### Search for a target net spin moment per atom among crystals that contain manganese

Which of 11 crystals that contain manganese has a net spin moment per atom of 1.126 μB, within 0.060 μB? The net spin moment per atom is calculated with WC in FLEUR, one candidate at a time. The geometries were taken from an earlier relaxation with PBEsol. The table below lists the density of states near the Fermi level of each candidate from earlier calculations.

\begin{tabular}{lr}
\hline
candidate & DOS within 0.2 eV of the Fermi level (states/eV per atom) \\
\hline
Mn2Cu2AsP (P4mm) & 0.34 \\
MnNi2Sb (Heusler) & 0.55 \\
MnCoNiPd (Pmm2) & 0.86 \\
MnO2 (Pnnm) & 0.22 \\
MnCo2Pd5 (Cmmm) & 0.94 \\
VMnAs2 (P-3m1) & 0.80 \\
NbMn2Al (Heusler) & 0.76 \\
Sr2MnFeO6 (P4/mmm) & 0.24 \\
MnFeCoNi (Pmmm) & 1.37 \\
MnFe2 (Fmmm) & 1.16 \\
Mn3GaN (Pm-3m) & 0.65 \\
\hline
\end{tabular}

For crystals that contain manganese, earlier results indicate that the net spin moment per atom is mostly larger where the density of states near the Fermi level is higher. The choice of candidates follows this.

Starting with Mn2Cu2AsP, the result is 0.004 μB. The result falls short of the target. The next candidate therefore has a higher density of states near the Fermi level: MnCo2Pd5 (0.94 states/eV per atom), which gives 1.134 μB. This crystal satisfies the tolerance and is the one looked for, and the search concludes after two runs.